**Hf3N4 (I-43d): the share of Hf replaced by Ge required for a given formation energy**

For Hf3N4 (I-43d), the share of Hf replaced by Ge was sought at which the formation energy equals −0.59 eV/atom, within 0.08 eV/atom. The answer was obtained from r2SCAN calculations in the unnamed code. The answer has to be looked for among 0, 33.3, 66.7, 83.3 and 100 %, since runs are possible at these settings only.

First, a run at 33.3 % was made, giving −1.20 eV/atom.
Too low a value was obtained, and one run does not show which way to go. A second run at 83.3 % gave −0.31 eV/atom.
A straight line through the last two results gives about 68 % for the target. The nearest available setting is 66.7 %, which gave −0.59 eV/atom.
This lies within the tolerance, and the search was stopped after three runs.